Calculations with PBEsol in Quantum ESPRESSO 7.5 are used to establish the thickness of a hydrogen-capped film with (110) faces that gives SiGe (zinc blende) an electron affinity of 3.63 eV, to within 0.03 eV. Runs are limited to the following settings: 3.9, 7.8, 11.7 and 15.7 Å.

The initial run is carried out at 11.7 Å and gives 3.56 eV. Too low a value is obtained, and with one run alone the direction cannot be judged. A second run at 15.7 Å gives 3.63 eV. The tolerance is met, and no further runs are needed. In all, two runs were made.